I looked for the share of Al replaced by Ga that brings the volume per atom of Al4SbAs3 (P-43m) to 25.289 Å³, within 0.010 Å³, using PET-OMat-S in UPET. For reference, the setup only allows runs at 0, 25, 50, 75 and 100 %.

First run: 0 %, giving 25.149 Å³. That first value was too low, and because it came from the setting at the edge of the range, there's just one direction left to try. 25 % came next and gave 25.190 Å³. A straight line through the last two runs hits the target at about 85 %. The nearest setting available is 75 %, which gives 25.290 Å³. Good enough, as it's inside the tolerance, and the search ends there.